The task in this exercise is to find the share of S replaced by Se that brings the Young's modulus of CdS (rock salt) to 80.26 GPa, to within 0.70 GPa, using PBE as implemented in VASP. Calculations are available only at the following settings: 0, 25, 50, 75 and 100 %.

To start, we try 100 %, which gives 72.15 GPa.

Here the first result is too low, and it came from an extreme setting. That leaves settings on one side only. Taking 50 % next, we obtain 80.16 GPa. That value lies close enough to the target of 80.26 GPa, and the search stops after two runs.